## Which of the crystals of space group P-6m2 has the wanted elastic constant C12

This search runs through 12 crystals of space group P-6m2, one calculation at a time, until one has an elastic constant C12 of 197.68 GPa, within 7.00 GPa. All calculations use PET-OMat-S in UPET. Earlier calculations already provide the mean nearest-neighbour distance of each candidate, as listed below.

| candidate | mean nearest-neighbour distance (Å) |
|---|---|
| InNi9Sn2 | 2.48 |
| Sc2MnSiN4 | 2.00 |
| BaSc2Zr | 3.22 |
| InCo3NiCu3 | 2.52 |
| Si3GePb2 | 2.52 |
| Ta4AlGeC2 | 2.34 |
| Nb3CN2 | 2.25 |
| TiVMo2N4 | 2.13 |
| Pd3Ge2 | 2.58 |
| VMoN2 | 2.11 |
| SrPbP | 3.07 |
| Na6GeTe | 2.99 |

For crystals of space group P-6m2, earlier results suggest a useful rule: where the mean nearest-neighbour distance is larger, the elastic constant C12 is mostly lower. This helps decide which candidate to try.

The first candidate is Nb3CN2, whose elastic constant C12 comes out at 166.63 GPa. The result is below the target. Turning to a crystal with a smaller mean nearest-neighbour distance, we pick VMoN2 (2.11 Å) and get 194.37 GPa. With this, the target of 197.68 GPa is met within the tolerance, and the search among the crystals is over.